This search uses PBEsol in GPAW to find the share of Sn replaced by Ge at which SnTe (rock salt) reaches a Young's modulus of 81.98 GPa within 1.00 GPa. Runs were not possible at arbitrary settings. We could use 0, 25, 50, 75 and 100 % and no others.

At 100 %, the starting point, the calculation yields 113.75 GPa.
With the starting setting at one extreme and its result too high, the remaining options all lay in one direction. Following that direction, 50 % was run next and gave 91.63 GPa.
From a linear estimate based on the last two runs, about 28 % should reach the target. The closest setting available is 25 %, giving 84.48 GPa.
The last step went the right way, but not far enough, so we go further, to 0 %. This gives 78.85 GPa.
Here the search stops without success. Settings 0 % and 25 % sit next to each other, and their results fall on either side of 81.98 GPa, but neither is close enough. The nearer one is 25 %, which gave 84.48 GPa. Drawing a straight line between the two results puts the target at roughly 14 %.